## Crystals that contain gallium screened by minimum direct gap

With rev-vdW-DF2 in VASP, 12 crystals that contain gallium are calculated one at a time until a minimum direct gap within 0.060 eV of 0.335 eV is found. Below is the known mean atomic mass of every candidate.

```
candidate  structure  mean atomic mass (u)
AlGaB2N4        P3m1                 21.79
Ga2SeS           R3m                 62.62
GaB3N4          Imm2                 19.77
GaInSe2        P-6m2                 85.62
NaGaTe2          R3m                 86.98
ZnGa2S4        I-42m                 47.58
Ga8Te3Se5       P3m1                 83.46
GaSe        P6_3/mmc                 74.35
Ga2NCl        Pmn2_1                 47.23
Ga2PCl           R3m                 51.47
Ga2Cd2O5       P-3m1                 49.36
Ga3InSe3S       P3m1                 74.12
```

Within crystals that contain gallium, the mean atomic mass and the minimum direct gap have so far tended to move in opposite directions, those with a higher mean atomic mass mostly having a smaller minimum direct gap. This informs the selection.

The first candidate is ZnGa2S4, and its minimum direct gap comes out at 1.874 eV.

The result exceeds the target. The next candidate therefore has a higher mean atomic mass: GaInSe2 (85.62 u), which gives 0.352 eV.

The result matches the target of 0.335 eV, so this crystal is the one looked for, found after two runs.